Target: a minimum direct gap of 3.7 eV, within 0.2 eV, among 12 crystals of 5 elements. Candidates are computed in turn with PBE in ABINIT.

The table lists the volume per atom of each candidate, as known from earlier calculations.

```
candidate,structure,volume per atom (Å³)
Ba2NaLiPd2H6,P-3m1,15.55
Rb2SnI4BrCl,I4mm,42.86
K2SnI4BrCl,I4mm,41.20
ZrAlIn2BO6,R3m,15.28
BaCSNCl,P2_1/m,24.32
Al3GaSbAs2P,Amm2,24.35
Cs2SnI4BrCl,I4mm,45.29
NaZrTiBiO6,Cm,16.59
BaSrZrTiO6,Pmm2,13.93
BaSrHfSnO6,F-43m,14.31
KBe2BO3F2,R32,12.40
NaTeH6O6F,R3,9.87
```

Earlier results for crystals of 5 elements show that a larger volume per atom mostly goes with a smaller minimum direct gap, which guides the choice. The search starts with BaSrZrTiO6, which gives 2.5 eV. The result is too low. Next comes NaTeH6O6F, whose volume per atom is smaller (9.87 Å³). It gives 3.6 eV. This crystal is the one the search was looking for.